### Search over strain along [11-20] under uniaxial stress for a chosen volume per atom of Li2TaNbO6 (R-3)

At which strain along [11-20] under uniaxial stress does the volume per atom of Li2TaNbO6 (R-3) come to 10.49 Å³, within 0.02 Å³? Calculations with PBEsol in VASP 6.6.1 answer this. No values are stored for settings other than -3, -1.5, 0, +1.5 and +3 %.

A first calculation at +1.5 % yields 10.67 Å³. The value so far is too high. Since stretching a crystal usually gives it more volume, the next run uses -1.5 %, which gives 10.49 Å³. This is within the tolerance, so the search ends here.